Calculations with PET-OMAD-S in UPET 0.3.1, done for one candidate at a time, are used to find which of 11 crystals that contain rhodium has a transverse speed of sound of 1.18 km/s, within 0.08 km/s. The table below lists the volume per atom of each candidate, taken from earlier calculations.

| candidate | structure | volume per atom (Å³) |
|---|---|---|
| RhRu3 | Cu3Au type | 13.375 |
| RhRu | P-3m1 | 13.380 |
| NaLi2Rh3O6 | C2/m | 9.864 |
| LiIn2Rh | Heusler | 16.567 |
| NiRh3 | P-6m2 | 12.811 |
| Zr2AlRh4Pb | R-3m | 16.453 |
| LaRh3B | Pm-3m | 15.219 |
| TaRh2Ir | P4/mmm | 14.338 |
| Zr2AlRh4Bi | R-3m | 16.725 |
| NbRhSi | half-Heusler | 16.617 |
| AuRhPb4 | I422 | 23.377 |

Since earlier results for crystals that contain rhodium show a lower transverse speed of sound mostly where the volume per atom is larger, the candidates are chosen with this in mind.

1. For RhRu3, the first candidate, the result is 4.08 km/s.
2. For AuRhPb4, chosen for its larger volume per atom of 23.377 Å³ after a result that was too high, the calculation gives 1.20 km/s.

This is the crystal that was looked for, and the search ends here.